# Determination of the biaxial strain in the (0001) plane yielding a specified maximum zone-centre phonon frequency without LO shift for Al4Te2SeS (P3m1)

Calculations with PBE+D3(BJ) in VASP 6.6.1 were used to find the biaxial strain in the (0001) plane at which Al4Te2SeS (P3m1) attains a maximum zone-centre phonon frequency without LO shift of 464.2 cm⁻¹, within 1.0 cm⁻¹. The settings available for the runs are limited to -3, -1.5, 0, +1.5 and +3 %.

At 0 %, the first calculation yielded 451.8 cm⁻¹. As the value was too low and the direction of change was not yet known, a second run was made at -3 %. It gave 464.8 cm⁻¹. This lies within the tolerance, and the search was ended after two runs. Exactly 464.2 cm⁻¹ would be obtained at about -2.86 %, according to interpolation between the runs.